## Crystals of space group Cm: search by Debye temperature

Which of the 15 crystals of space group Cm has a Debye temperature of 162.3 K, to within 20.0 K? Calculations with PET-OMAD-S in UPET answer this, taking one candidate at a time. For every candidate the mean atomic mass is available in advance:

| candidate | mean atomic mass (u) |
|---|---|
| Zr3Nb3CN5 | 53 |
| Si8Sn3C | 49 |
| Cu2HgSnSeS3 | 78 |
| Ga2In2AsN3 | 61 |
| AlGaIn2As4 | 78 |
| NbWAsP3 | 74 |
| Al2GaIn2Sb5 | 96 |
| GaAlN2 | 31 |
| ZrSi2Ge2C | 51 |
| Si4Ge4SnC | 53 |
| Cu5AuSn4Bi2 | 117 |
| Si4Ge2SnC3 | 41 |
| AlGa6As5N2 | 61 |
| Tl2CdSnSb4 | 141 |
| K3NaAg8S6 | 66 |

Among crystals of space group Cm, a higher mean atomic mass has in earlier results mostly gone with a lower Debye temperature. The choice of candidates follows this rule.

1. Run 1: Al2GaIn2Sb5, 224.4 K.
2. The value is above the target, which calls for a higher mean atomic mass. Cu5AuSn4Bi2, at 117 u, gives 214.3 K.
3. Too high. Next: Tl2CdSnSb4, with a higher mean atomic mass (141 u). Result: 162.4 K.

With this result the crystal matches the target of 162.3 K within the tolerance, and the search stops.